Finding the biaxial strain in the (0001) plane at which CrAgTe2 (R3m) reaches a wanted volume per atom

At which biaxial strain in the (0001) plane does the volume per atom of CrAgTe2 (R3m) reach 26.929 Å³, within 0.040 Å³? We answer this with SevenNet-l3i5 calculations in SevenNet 0.13.0. Runs can be performed at 0, +1, +2 and +3 %, but not at any intermediate setting.

A first run at 0 % gives 26.643 Å³.

Because stretching a crystal usually gives it more volume, a value that is too low points toward +2 %. That run gives 27.232 Å³.

Drawing a straight line through the latest two points puts the target near +1.0 %. At +1 %, the closest setting, the result is 26.937 Å³.

This is within the tolerance, so the search ends here after three runs.

The runs are gathered in the table that follows, in the order they were performed.

```json
[
  {"strain (%)": 0, "volume per atom (Å³)": 26.643},
  {"strain (%)": 2, "volume per atom (Å³)": 27.232},
  {"strain (%)": 1, "volume per atom (Å³)": 26.937}
]
```